**Selection of a crystal by Debye temperature from crystals that contain cadmium**

Which of 15 crystals that contain cadmium has a Debye temperature of 234 K, within 5 K? The Debye temperature is calculated with Stillinger-Weber in LAMMPS 22 Jul 2025, one candidate at a time. For each candidate, the mean atomic mass is known in advance. The table lists it.

```
candidate	structure	mean atomic mass (u)
Cd4HgS5	R3m	81.1
Zn4Cd4Te5S3	P3m1	90.3
Zn3CdTe2Se2	P3m1	90.2
Cd5TeSe4	Imm2	100.6
Zn5CdSe4S2	R3	68.3
ZnCd4Se2S3	Imm2	76.9
Cd5Hg3SeS7	P3m1	91.7
ZnCd2TeS2	Imm2	80.3
ZnCd2Hg2Se5	Imm2	108.6
CdHg2Te2Se	P3m1	141.3
Zn3CdHg2Se3S3	Cm	86.9
CdS	zinc blende	72.2
Zn5CdTe2Se3S	Cm	80.3
Cd4Te3S	P-43m	108.1
Cd3Hg3Te3SeS2	Cm	122.1
```

The choice of the next candidate follows a trend from earlier results for crystals that contain cadmium: where the mean atomic mass is higher, the Debye temperature is mostly lower. The first candidate is Zn3CdHg2Se3S3. Its Debye temperature comes out as 251 K. Since the value is above the target, the search moves to a higher mean atomic mass. Zn4Cd4Te5S3, at 90.3 u, yields 234 K. With this result inside the tolerance, the crystal is identified and the search is complete after two runs.